# A target Young's modulus among crystals that contain carbon

The aim is to find, among 12 crystals that contain carbon, one with a Young's modulus of 424.25 GPa, within a tolerance of 10.00 GPa. The calculations use PET-MAD-S 1.6 in UPET 0.3.1 and are done one candidate at a time.

Earlier calculations provide the formation energy for all candidates. They are collected here.

```
candidate    structure  formation energy (eV/atom)
Nb2Si2CN          P4mm                       -0.28
LiMgC12         P6/mmm                        0.02
SiGe6Sn4C           Cm                        0.25
Ti3VC2N2            Cm                       -1.40
Hf4WC5            Immm                       -0.89
Si7Ge2Sn3C2         Cm                        0.33
TaW3C2N2            Cm                       -0.49
Hf3CN2            C2/m                       -1.71
Si2Ge3Sn2C          Cm                        0.41
Sc3GaC           Pm-3m                       -0.82
Zr2Nb2CN          P4mm                       -0.73
ZrSi2C3         P6_3mc                       -0.11
```

In earlier results for crystals that contain carbon, the Young's modulus was mostly lower when the formation energy was higher. The next candidate is chosen with this in mind. Starting with Hf4WC5, we obtain 407.60 GPa. Too low. Moving to a lower formation energy, the search takes Ti3VC2N2, at -1.40 eV/atom, which returns 418.93 GPa. The search therefore ends with this crystal.